This report tracks a search: we vary the share of Se replaced by S for SnSe2 (single layer) until its mean nearest-neighbour distance reaches 2.5705 Å within 0.0050 Å, calculating with PBEsol in GPAW. At present the workflow accepts just the settings 0, 16.7, 50, 83.3 and 100 %.

We begin with a run at 0 %, which gives 2.7066 Å. At the outermost setting the first run gives a value that is too high. The remaining candidates all lie on one side, and the next run, with 50 %, gives 2.6106 Å. The last two runs define a straight line that meets the target at roughly 71 %. We take 83.3 %, the nearest available setting, and obtain 2.5799 Å. By a linear estimate, the target lies at about 93 %. The run at 100 %, the nearest available setting, gives 2.5676 Å. That meets the tolerance, and the search for 2.5705 Å ends here.